For Hf3Se5S (Cm), the lattice parameter a depends on the share of Hf replaced by Zr. The search seeks a lattice parameter a of 13.6163 Å, within 0.0040 Å. The calculations use the unnamed code with PBE+D3(BJ). Runs can be made at 0, 33.3, 66.7 and 100 % only.

At 66.7 %, the first result is 13.6427 Å. The result is too high. A second run at 100 % shows the direction. It gives 13.6183 Å. The result lies within the tolerance. No further runs were needed.